### Locating the biaxial strain in the (100) plane at which Si3GeO8 (C2/m) attains a required in-plane stress

To identify the biaxial strain in the (100) plane giving an in-plane stress of -13.55 GPa (tolerance 2.00 GPa) for Si3GeO8 (C2/m), we performed rigid-ion Morse calculations in LAMMPS at several settings. Runs are available at -3, -1.5, +1.5 and +3 % and at no other settings.

We began at -1.5 %, which yields -9.37 GPa. Given that more stretching needs more tensile stress, and that the value found so far is too high, the search continues at -3 %. The result there is -19.37 GPa. The search ends without a setting inside the tolerance. The results for -3 % and -1.5 %, which are neighbours in the list of available settings, bracket the target of -13.55 GPa. The nearer result is that for -1.5 %, namely -9.37 GPa, and a straight line between the two would meet the target at about -2.1 %.